Finding the share of Ge replaced by Si that gives HfRhGe (P-62m) a chosen volume per atom

For HfRhGe (P-62m), the share of Ge replaced by Si is to be found at which the volume per atom comes to 16.12 Å³ ± 0.03 Å³. Each setting is calculated with PBEsol in GPAW 26.7.0. We can perform runs at 0, 33.3, 66.7 and 100 %, but at no other settings.

Starting at 66.7 %, the result is 15.67 Å³.

The result falls short of the target. With only one run the direction is unclear, so 0 % is tried as a second point and gives 16.12 Å³. The deviation from the target is now within the tolerance. The search therefore ends after two runs.